The electron affinity of single layers that contain sulfur: a search for a set value

The task is to find a crystal with an electron affinity of 4.808 eV, within 0.090 eV. There are 13 single layers that contain sulfur to choose from. We calculate them one by one with LDA in SIESTA 5.4.2.

The table shows the band gap for each candidate. These values come from earlier calculations.

```
candidate  band gap (eV)
Ga6Se5S            2.272
Sn4Se5S3           0.746
PtS2               1.797
InS                2.073
Ga2SeS             2.399
ZrSn3S8            0.511
Tl2S               1.194
SnS2               1.389
ZrSn2S6            0.745
PtSnSe2S2          1.077
ScBiS3             1.940
Al2SeS             1.997
TiSn2S6            0.407
```

We choose the next candidate with a rule from earlier results. For single layers that contain sulfur, the electron affinity is mostly smaller when the band gap is larger.

Our first choice is Ga2SeS. The calculated electron affinity is 3.678 eV. Too low. We need a smaller band gap, so we take SnS2 (1.389 eV). It gives 5.414 eV. Linear estimate puts the band gap at about 1.742 eV, so PtS2 (1.797 eV) is next. It gives 4.854 eV. It is within the tolerance, so the search ends with this crystal.